Among 10 crystals of space group Pmc2_1, we look for one with a shear modulus of 8.7 GPa, to within 1.0 GPa. Each candidate is calculated in turn with SevenNet-l3i5, using SevenNet 0.13.0.

Earlier calculations give the volume per atom of each candidate, as listed below.

| candidate | volume per atom (Å³) |
|---|---|
| MnCrAs2 | 14.6 |
| PdPtSiGe | 16.0 |
| MgZnO2 | 12.3 |
| ZrTi3Si4 | 15.7 |
| Na2SrCdSb2 | 30.1 |
| GaAlSb2 | 30.0 |
| YGaN2 | 14.9 |
| Pd4SiGe | 15.0 |
| NiPdSn2 | 18.5 |
| YVSi2 | 17.9 |

Among crystals of space group Pmc2_1, a larger volume per atom has mostly gone with a lower shear modulus in earlier results. We use this to decide which candidate to try.

The first candidate is MnCrAs2, and its shear modulus comes out as 53.6 GPa.

That is too high, so we turn to a crystal with a larger volume per atom: GaAlSb2, whose volume per atom is 30.0 Å³. It gives 17.5 GPa.

Too high. The next candidate, Na2SrCdSb2, has a larger volume per atom of 30.1 Å³ and gives 8.8 GPa.

This crystal satisfies the requirement, and we can stop after three runs.